Runs with r2SCAN in the unnamed code determine the uniaxial strain along z at which GaAs (zinc blende) has a shortest interatomic distance of 2.463 Å, within 0.001 Å. Only the settings 0, +0.5, +1, +1.5, +2 and +3 % are available for this search.

Starting at +3 %, the calculation gives 2.479 Å.

So far the result is too high, and stretching a crystal usually moves its atoms apart. The next run therefore uses +1 % and yields 2.462 Å.

With this result inside the tolerance, the search concludes after two runs.